Tuning the density of Li2TiF6 (P4_2/mnm) through the biaxial strain in the (001) plane

At which biaxial strain in the (001) plane does the density of Li2TiF6 (P4_2/mnm) reach 3.215 g/cm³, within 0.010 g/cm³? We answer this with a series of PET-MAD-S 1.6 calculations in UPET. Only the settings -4.5, -3, -1.5 and 0 % were available for the calculations, and any answer must be drawn from them.

We begin at -1.5 %, which yields 3.150 g/cm³. The value so far was too low. Because stretching a crystal usually lowers its density, the next run used -3 %, which gave 3.217 g/cm³. This meets the target of 3.215 g/cm³ within the tolerance, and the search stops.